Films that contain sodium: screening for a given ionisation energy

This page records a search among 12 films that contain sodium for an ionisation energy of 2.609 eV (tolerance 0.200 eV). Calculations were done one by one with r2SCAN in the unnamed plane-wave code. Before these calculations, the structures had been relaxed with PBE. From earlier calculations I have the band gap for every candidate:

| candidate | crystal structure | film | band gap (eV) |
|---|---|---|---|
| NaLaSeO(11-20) | R3m | 8.0 Å | 2.859 |
| Na6BiSb(11-20) | P-6m2 | 13.6 Å | 0.371 |
| NaLaO2(110) | – | 8 Å, La at the surface | 2.185 |
| Na5La3Lu2O10(110) | – | 8 Å, Lu at the surface | 2.515 |
| K2NaAlAs2(010) | Ibam | 15.1 Å | 1.150 |
| NaNbO3(10-11) | R-3 | 17.9 Å | 4.268 |
| NaNdS2(11-20) | R-3m | 4.1 Å | 1.645 |
| NaFeO2(11-20) | R-3m | 6.1 Å | 0.777 |
| Na5La3Sm2O10(110) | – | 8 Å, Sm at the surface | 1.006 |
| Na5La3Dy2O10(110) | – | 8 Å, Dy at the surface | 1.360 |
| Na2FeCoF6(110) | C2/m | 8.9 Å | 0.265 |
| Na3ScCl6(010) | P2_1/c | 14.4 Å | 3.792 |

In earlier results for films that contain sodium, the ionisation energy is mostly higher when the band gap is larger. This trend guides the choice.

I began with NaNbO3(10-11) and got 6.841 eV.

To bring the value down I chose NaFeO2(11-20), with a smaller band gap (0.777 eV). It gives 2.574 eV.

That is close enough to 2.609 eV, so the search ends with this crystal.